### A target band gap among crystals of three elements

We search 11 crystals of three elements for a band gap of 1.24 eV, within 0.20 eV. Candidates are calculated one by one with PBE0 in the unnamed plane-wave code. All crystal structures had been relaxed with PBEsol before these calculations.

As a guide, here is the known mean atomic mass of every candidate.

```
candidate     structure  mean atomic mass (u)
Mg2GeO4           P-3m1                 26.46
AlCuO2         P6_3/mmc                 30.63
ScNiSb     half-Heusler                 75.14
InTlTe5              C2                136.74
ZrHfO4           P4/mmm                 55.62
AlGa3P4           P-43m                 45.01
ZnGeN2              R3m                 41.51
Si2SnC             P31m                 46.72
PH4F             P6_3mc                  9.00
MgZn3O4           Pm-3m                 35.56
Ca2GeO4          P2_1/c                 30.97
```

Earlier results for crystals of three elements link the two properties: a higher mean atomic mass usually means a smaller band gap. We use this to choose. MgZn3O4 is tried first. Its band gap is 3.72 eV. Since the value is too high, the next candidate has a higher mean atomic mass. That is ZrHfO4, with 55.62 u. Its result is 5.74 eV. With ZrHfO4, the value moved away from the target. So the mean atomic mass does not settle the result by itself. We keep searching. Since the value is too high, the next candidate has a higher mean atomic mass. That is InTlTe5, with 136.74 u. Its result is 1.24 eV. This crystal fits. No further candidate is needed.